Which of 8 aluminium-doped crystals has a substitution energy of −1.574 eV, within 0.100 eV? To answer this, the substitution energy was calculated one candidate at a time using PBEsol in VASP 6.6.1. The following table summarises the change in volume per atom of each candidate as known from earlier calculations.

```
candidate    crystal structure                                                              defect  change in volume (%)
HfSiSn2O8                 Cmm2                                          Al-doped, cell of 48 atoms                −1.490
Nb4Co4Sn3Pb              P-43m                                          Al-doped, cell of 24 atoms                −1.066
IrRuO4                 P-42_1m                                          Al-doped, cell of 24 atoms                −1.440
Ga4In3P7                    Cm                                          Al-doped, cell of 28 atoms                −1.641
La3Si2                  P4/mbm                                          Al-doped, cell of 30 atoms                 0.766
MgSc2Ga2                P4/mbm                                          Al-doped, cell of 30 atoms                −1.069
VCo4Ni3Si4                  Pm                                          Al-doped, cell of 24 atoms                 1.786
SiC                     P6_3mc  Al-doped, +1% biaxial strain in the (0001) plane, cell of 32 atoms                 0.586
```

Since earlier results for aluminium-doped crystals show that a larger change in volume per atom generally comes with a higher substitution energy, this was used as a guide in the search. The first candidate is Al-doped Nb4Co4Sn3Pb, whose substitution energy comes out as 0.676 eV. Because the last result is too high, Al-doped HfSiSn2O8 was taken next, as its change in volume per atom of −1.490 % is smaller, and the calculation gives −1.585 eV. As this falls within the allowed deviation from −1.574 eV, this crystal is the one that was sought, and the search stopped here.